**Tuning the static permittivity of Al3InO6 (R3) through the biaxial strain in the (0001) plane**

Calculations with PBEsol in VASP are used to find the biaxial strain in the (0001) plane at which Al3InO6 (R3) has a static permittivity of 10.92, to within 0.09. The choice is limited to -2, -1, 0, +1 and +2 %, because runs were possible only at these settings.

We start at -1 %, which gives 11.27. Because the value is too high and one run gives no direction, a second calculation is done at -2 %. The result is 10.89.

The difference from the target is within the tolerance, and the search was complete after two runs. Exactly 10.92 would lie at about -1.92 %, based on interpolation between the runs.